**Locating a target lattice parameter a among crystals of space group P-62m that contain nitrogen**

Suppose we need a crystal with a lattice parameter a of 5.1512 Å, within 0.0200 Å, from a set of 11 crystals of space group P-62m that contain nitrogen. Calculations with LDA in VASP 6.6.1 are done for one candidate after another. Below we list the mean atomic mass of all candidates, which is already known.

```
candidate   mean atomic mass (u)
B6AsN5                        17
B6PN5                         14
Sc5GaN6                       32
TaN                           97
Hf3TiMo2N6                    72
GaBN2                         27
ScBN2                         21
TaNb5N6                       61
Hf3Ti2MoN6                    68
AlBN2                         16
B6SbN5                        21
```

In earlier results for crystals of space group P-62m that contain nitrogen, the mean atomic mass and the lattice parameter a mostly rise together, those with a higher mean atomic mass having a larger lattice parameter a. We follow this trend in choosing. The search opens with B6SbN5, whose lattice parameter a is 4.7011 Å. This is too low, so we turn to a crystal with a higher mean atomic mass: TaNb5N6, with 61 u. It gives 5.1231 Å. From a linear estimate based on the last two candidates, a mean atomic mass of about 64 u should meet the target. The nearest remaining crystal is Hf3Ti2MoN6, with 68 u, and its result is 5.1571 Å. That settles the search: this crystal is the one that was looked for.